Searching among crystals that contain magnesium for a chosen band gap

The search here runs through 10 crystals that contain magnesium, looking for a band gap of 4.16 eV within 0.20 eV. Each candidate is calculated in turn with r2SCAN+D4, using VASP 6.6.1.

Previous calculations supply the mean nearest-neighbour distance for all of the candidates, collected here.

```
candidate    structure  mean nearest-neighbour distance (Å)
MgB2H8          P4_2nm                                1.287
LiMg2Ag        Heusler                                2.861
MgI2              R-3m                                2.922
MgS        zinc blende                                2.440
MgSe       zinc blende                                2.564
MgH2O2           P-3m1                                1.187
MgO        zinc blende                                1.969
MgTe       zinc blende                                2.787
NaMgAs          P4/nmm                                2.760
Mg2SbS2       P6_3/mmc                                2.553
```

Guided by earlier results for crystals that contain magnesium, the search relies on the finding that those with a larger mean nearest-neighbour distance mostly show a smaller band gap.

To begin, MgTe is calculated. Its band gap is 3.15 eV. Since the value is below the target, MgS follows, its mean nearest-neighbour distance of 2.440 Å being smaller. It returns 4.21 eV. That matches the target of 4.16 eV, so this crystal is the one sought.